The goal was to find, among 9 crystals of space group Cm, a crystal with a maximum zone-centre phonon frequency without LO shift of 643.6 cm⁻¹, give or take 20.0 cm⁻¹. Candidates were calculated one by one with SevenNet-l3i5 in SevenNet. Previous calculations supplied the starting point, namely the mean nearest-neighbour distance of each candidate, listed here.

```
candidate   mean nearest-neighbour distance (Å)
RuTeS                                     2.457
Mg2HgO3                                   2.030
Sc3InO6                                   2.063
Si5Ge6Pb                                  2.447
Mg2TiSiO6                                 1.790
ZnSiO3                                    1.755
GePb2C                                    2.481
MgZn4O5                                   1.996
Al2GaSb2As                                2.580
```

Earlier results for crystals of space group Cm showed that those with a larger mean nearest-neighbour distance mostly had a lower maximum zone-centre phonon frequency without LO shift, and this guided the choice.

First came Si5Ge6Pb, and its maximum zone-centre phonon frequency without LO shift turned out to be 351.7 cm⁻¹.

That was too low, so the next candidate had a smaller mean nearest-neighbour distance: Sc3InO6, with 2.063 Å. It gave 636.6 cm⁻¹.

That was close enough to 643.6 cm⁻¹, so this crystal was the one the search had been looking for. It took two runs.